## Search among crystals of space group P4/mmm for a given density

The search is for a crystal among 9 crystals of space group P4/mmm whose density is 16.7 g/cm³ within 0.3 g/cm³. Calculations with PBEsol in VASP are done for one candidate at a time.

Already known for each candidate is the mean atomic mass, as listed here:

```
candidate   mean atomic mass (u)
MgGaHC                     26.76
Al2Os6C                   134.15
Ca2NbBiO6                  47.80
ZrHfRu4Si4                 78.63
In2CoNi                    86.82
Ce2TiAlO6                  45.11
TiMoC2                     41.96
Ca2ScBiO6                  43.01
Fe3Pd4Pt                   98.54
```

Among crystals of space group P4/mmm, mean atomic mass and density mostly rise together according to earlier results. This trend was used to pick the next candidate.

The search begins with ZrHfRu4Si4. Its density comes out as 8.6 g/cm³. The value is too low. A candidate with a higher mean atomic mass, Al2Os6C at 134.15 u, was calculated next and yields 16.6 g/cm³. This crystal meets the tolerance and is the one that was looked for.